Finding the biaxial strain in the (0001) plane at which MgZnSn2O6 (R3) reaches a target volume per atom

At which biaxial strain in the (0001) plane does the volume per atom of MgZnSn2O6 (R3) reach 11.13 Å³, within 0.03 Å³? Calculations with PBEsol in VASP 6.6.1 should answer this. The choice is limited to -2, -1, 0, +1 and +2 %. Settings in between can't be run.

The first run, at 0 %, gives 11.40 Å³. The value so far is too high. Since stretching a crystal usually gives it more volume, the next setting to try is -1 %. It gives 11.27 Å³.

A straight line through the last two runs reaches the target at about -2.1 %. The nearest available setting is -2 %, which gives 11.14 Å³. Close enough to the target of 11.13 Å³. The search ends after three runs.